# Finding a target maximum zone-centre phonon frequency without LO shift among crystals of space group P4/nmm

The question was which of 13 crystals of space group P4/nmm had a maximum zone-centre phonon frequency without LO shift of 469.7 cm⁻¹, within 20.0 cm⁻¹. It was answered by PBEsol calculations in the unnamed plane-wave code, one candidate after another. The table below lists the mean nearest-neighbour distance of the candidates, taken from earlier calculations.

\begin{tabular}{lr}
\hline
candidate & mean nearest-neighbour distance (Å) \\
\hline
BaAl2 & 2.975 \\
BaGa2 & 2.919 \\
MgMnGe & 2.556 \\
YInPt2Bi & 2.760 \\
TiWN & 2.130 \\
CaLiBi & 2.997 \\
TaSiP & 2.536 \\
NbAlC & 2.075 \\
BaIn2 & 3.223 \\
VWN & 2.091 \\
TiCuW & 2.618 \\
RuSiGe & 2.414 \\
AgPt & 2.772 \\
\hline
\end{tabular}

Earlier results for crystals of space group P4/nmm showed that those with a larger mean nearest-neighbour distance mostly had a lower maximum zone-centre phonon frequency without LO shift. This guided the choice of candidates.

First, TiWN was calculated, giving 546.8 cm⁻¹. Since the value was too high, TaSiP was calculated next, as its mean nearest-neighbour distance of 2.536 Å was larger. The result was 474.1 cm⁻¹. With this, the crystal matching 469.7 cm⁻¹ had been found, after two runs.